### Search over pressure for a prescribed maximum zone-centre phonon frequency without LO shift of MoTeS (R3m)

At which pressure does MoTeS (R3m) attain a maximum zone-centre phonon frequency without LO shift of 427 cm⁻¹, within a tolerance of 1 cm⁻¹? Calculations with PBE+D3(BJ) in GPAW are used to answer this. Runs can be carried out at 0, 1, 2 and 4 GPa only.

Starting at 0 GPa, the value obtained is 415 cm⁻¹. With the first run placed at the limit of the range and its value below the target, the choice of direction is fixed. The workflow proceeds to 2 GPa, for which the result is 421 cm⁻¹.

From the last two points, a linear estimate puts the target at roughly 4.0 GPa. Using 4 GPa, the nearest available setting, the calculation gives 427 cm⁻¹. The target is met at 4 GPa, where the value is 427 cm⁻¹. This concludes the search after three runs.